Which of the crystals that contain lanthanum has the wanted formation energy

The question was which of 14 crystals that contain lanthanum had a formation energy of −3.156 eV/atom, within 0.100 eV/atom. We calculated the formation energy one candidate at a time, with PBEsol in VASP 6.6.1.

The mean nearest-neighbour distance of every candidate was already known from earlier calculations. Here they are.

| candidate | mean nearest-neighbour distance (Å) |
|---|---|
| KLaSnBiO6 (F-43m) | 2.23 |
| La2Mg7Cd (C222) | 2.99 |
| LaCeCo2Si2 (P4mm) | 2.52 |
| LaScTa2O8 (Cm) | 1.98 |
| La2TiPbO6 (R-3) | 2.10 |
| LaAlTe3 (I-4m2) | 2.84 |
| LiLaCu4Ge4 (P4mm) | 2.53 |
| La4Ni3O10 (I4/mmm) | 2.06 |
| LaN (P6_3/mmc) | 2.46 |
| La5Si3 (I4/mcm) | 2.97 |
| Ba2LaAg3O7 (Pmmm) | 2.21 |
| La4NiO8 (Cmmm) | 2.09 |
| Sr2LaNbO6 (I4/m) | 2.15 |
| LaLu2YO6 (R32) | 2.18 |

We relied on a trend seen in crystals that contain lanthanum. Where the mean nearest-neighbour distance was larger, the formation energy was mostly higher too. The next candidate was picked on that basis. The search began with LiLaCu4Ge4, which gave −0.287 eV/atom. That was too high. So a crystal with a smaller mean nearest-neighbour distance came next: LaScTa2O8, with 1.98 Å. It gave −3.229 eV/atom. That was within the tolerance, so this crystal was the one sought. No more crystals were tried.